9 crystals that contain aluminium are candidates. Target longitudinal speed of sound: 6.73 km/s, within 0.20 km/s. Each is calculated in turn with PBEsol+D3 in SIESTA.

The candidates, with mean atomic mass as already known:

| candidate | structure | mean atomic mass (u) |
|---|---|---|
| AlTlAsP | R3m | 84.3 |
| Ga3AlAs4 | P-43m | 67.0 |
| AlCuO2 | R-3m | 30.6 |
| AlInBiP | P3m1 | 95.4 |
| Al2SbAs | P3m1 | 62.7 |
| AlN | rock salt | 20.5 |
| AlGaTl2Se4 | I-42m | 102.7 |
| AlTlSe2 | I4/mcm | 97.3 |
| InAlN2 | P-4m2 | 42.5 |

Among crystals that contain aluminium, a higher mean atomic mass has mostly gone with a lower longitudinal speed of sound in earlier results. The choice follows this.

Start with AlTlAsP. Its longitudinal speed of sound is 4.32 km/s.

The value lies below the target, and a candidate with a lower mean atomic mass is taken: Al2SbAs (62.7 u), which gives 5.17 km/s.

Linear estimate from the last two results: mean atomic mass about 23.1 u. Closest remaining is AlN, at 20.5 u, giving 11.96 km/s.

This is too high, so a crystal with a higher mean atomic mass is taken next: InAlN2, whose mean atomic mass is 42.5 u. It gives 6.79 km/s.

This crystal lies within tolerance of the target, and the search is complete.